The question here is which pressure sets the volume per atom of AgAu4Pd (P-6m2) to 16.58 Å³, within 0.06 Å³, and we answer it with EAM calculations in LAMMPS. The available settings are 0, 3, 6, 9 and 12 GPa, and no others.

At 0 GPa, the first run yields 16.86 Å³. The value so far is too high. Since pressure lowers the volume per atom, the next run moves to 6 GPa, which gives 16.26 Å³. The last two runs, joined by a straight line, point to about 2.8 GPa. At 3 GPa, the nearest available setting, the result is 16.55 Å³. This is close enough to the target of 16.58 Å³, which ends the search after three runs.